The aim was to find which of 12 crystals of space group P31c has a band gap of 5.3 eV to within 0.1 eV. Candidates were calculated one after another with VASP at the r2SCAN level.

The following table lists the candidates together with their volume per atom, taken from earlier calculations.

| candidate | volume per atom (Å³) |
|---|---|
| Si3N4 | 10.44 |
| Si3Ge3N8 | 11.33 |
| Bi2O3 | 16.00 |
| Zn3SiGe2C3S3 | 14.72 |
| Sn3N4 | 16.93 |
| Hf3Si3N8 | 13.26 |
| Ge3N4 | 12.44 |
| KAlGeO4 | 15.35 |
| KAlSiO4 | 14.40 |
| Zr3Si3N8 | 13.52 |
| KAlSnO4 | 17.35 |
| AlGa2Ag3S6 | 18.68 |

For crystals of space group P31c, earlier results indicate that the band gap is mostly smaller when the volume per atom is larger. This relation was applied in selecting the candidates. The first candidate was KAlGeO4, for which a band gap of 4.5 eV was obtained. The value being below the target, the next candidate was KAlSiO4, which has a smaller volume per atom (14.40 Å³). It gave 5.2 eV. This crystal matches the target of 5.3 eV within the tolerance and was accordingly taken as the result of the search.